Which of 11 crystals of the CsCl type has a density of 6.09 g/cm³, within 0.30 g/cm³? To answer this, candidates are calculated one after another with PBEsol+D4 in the unnamed code.

Each candidate's mean atomic mass is known in advance and is given in the following table.

| candidate | mean atomic mass (u) |
|---|---|
| NaCl | 29.22 |
| AlRu | 64.03 |
| LaSe | 108.94 |
| CaIn | 77.45 |
| SiF | 23.54 |
| PbTe | 167.40 |
| YCu | 76.23 |
| HfPd | 142.46 |
| AlNi | 42.84 |
| TiNi | 53.28 |
| InPd | 110.62 |

Among crystals of the CsCl type, a higher mean atomic mass has mostly come with a higher density in earlier results. The search used this to decide which candidate to try.

The first calculation, for SiF, gives 2.87 g/cm³. The value lies below the target. The next candidate, AlRu, has a higher mean atomic mass of 64.03 u and gives 8.19 g/cm³. A straight line through the last two results suggests a mean atomic mass near 48.05 u. Of those remaining, AlNi (42.84 u) is closest, and it gives 6.19 g/cm³. This crystal is therefore the one the search was looking for.